Of 10 crystals that contain boron, the aim was to identify one with a formation energy of 0.1222 eV/atom, to within 0.0300 eV/atom. The formation energy was obtained with PBEsol in Quantum ESPRESSO 7.5, candidate by candidate.

The following table lists the known mean atomic mass of each candidate.

| candidate | structure | mean atomic mass (u) |
|---|---|---|
| Ba2CdB6O12 | R-3 | 31 |
| In5BN6 | P3m1 | 56 |
| GaInBSb3 | P3m1 | 93 |
| LiB2C4 | Amm2 | 11 |
| Ti3Ni3Si2B | P-62m | 43 |
| AlB4P4N | R3m | 21 |
| Fe3B | Cmcm | 45 |
| RuB2 | Fddd | 41 |
| Ga3BSb4 | P3m1 | 88 |
| BSbN2 | R3m | 40 |

In selecting candidates, I relied on the trend found earlier for crystals that contain boron: those with a higher mean atomic mass mostly showed a higher formation energy.

The first candidate was RuB2, whose formation energy came out as -0.1740 eV/atom. The value fell short of the target, and Fe3B, whose mean atomic mass of 45 u was higher, was calculated next. It gave -0.2548 eV/atom. Against the rule of thumb, the result for Fe3B lay further from the target than before. The mean atomic mass therefore did not account for everything, and the search proceeded. To bring the value up, the search moved to a higher mean atomic mass: In5BN6, with 56 u, gave 0.0800 eV/atom. The result was too low. A candidate with a higher mean atomic mass was therefore chosen, Ga3BSb4 at 88 u, and it gave 0.1322 eV/atom. This crystal therefore matched the target of 0.1222 eV/atom, and the search was complete after four runs.